We look for the biaxial strain in the (001) plane at which SiO2 (Pna2_1) has a minimum direct gap of 5.70 eV. A result within 0.01 eV of this counts as a match. All runs use PBE in GPAW. Only the following settings are open to us for calculations: -3, -1.5, 0, +1.5 and +3 %. Any answer must come from one of these.

Our first calculation is at 0 %, and the result is 5.67 eV. The result is lower than we want, but one run cannot tell us the direction to take. We therefore make a second run at +1.5 %, which gives 5.61 eV. That step moved us away from the target. So we turn around and try -1.5 %, on the other side, which gives 5.70 eV. This is within the tolerance, so we stop. In total the search needed three runs.